# Finding the strain along the line at right angles to a shortest lattice vector under uniaxial stress that gives Ga2InTeSe2 (single layer) the wanted band gap

Using VASP with r2SCAN, I searched for the strain along the line at right angles to a shortest lattice vector under uniaxial stress at which the band gap of Ga2InTeSe2 (single layer) comes to 1.63 eV, within 0.01 eV. The settings we could run are 0, +1, +2 and +3 %. Nothing in between was computed.

At +2 % the result is 1.51 eV. The value is below the target, but one run says nothing about the slope. A second run at +3 % gives 1.44 eV. The last two runs, joined by a straight line, hit the target at roughly +0.3 %. 0 % is the nearest setting I can use, and it gives 1.63 eV. Good enough. The search ends here, after three runs in total.